The task is to find, among 16 crystals of space group Cmmm, a crystal whose formation energy is -1.4080 eV/atom to within 0.1000 eV/atom. Each candidate is calculated in turn with PBEsol, using VASP 6.6.1. For every candidate the mean nearest-neighbour distance is known from earlier calculations, and the table below summarises these values.

\begin{tabular}{lr}
\hline
candidate & mean nearest-neighbour distance (Å) \\
\hline
Mg2AlTlCl8 & 2.3857 \\
HfNb3Se8 & 2.5323 \\
CaZn2Cu3 & 2.5779 \\
ZrSiO4 & 1.8529 \\
BiSbO4 & 2.0545 \\
HfTi2CrN4 & 2.0979 \\
AlAu & 2.6482 \\
Cu5AgPt2 & 2.5879 \\
Sr3HfTi2O9 & 2.1029 \\
MnCo2Ni5 & 2.4381 \\
TaVSe2O2 & 2.1673 \\
NbRu & 2.6409 \\
HfWS4 & 2.4003 \\
NaLiTa2S6 & 2.4853 \\
Ti2SnPb3O9 & 2.0908 \\
Na3TaNb2O9 & 2.1293 \\
\hline
\end{tabular}

We can guide the search with a trend seen in earlier results for crystals of space group Cmmm: where the mean nearest-neighbour distance is larger, the formation energy is mostly higher as well. The calculation for HfTi2CrN4, our first candidate, yields -1.5841 eV/atom. Since we are below the target, the next candidate should have a larger mean nearest-neighbour distance. We choose TaVSe2O2, whose mean nearest-neighbour distance is 2.1673 Å, and get -1.5204 eV/atom. That falls short of the target, so we move to Mg2AlTlCl8, which has a larger mean nearest-neighbour distance of 2.3857 Å. The calculation gives -1.5026 eV/atom. This crystal is therefore the one we were looking for, and the search ends here.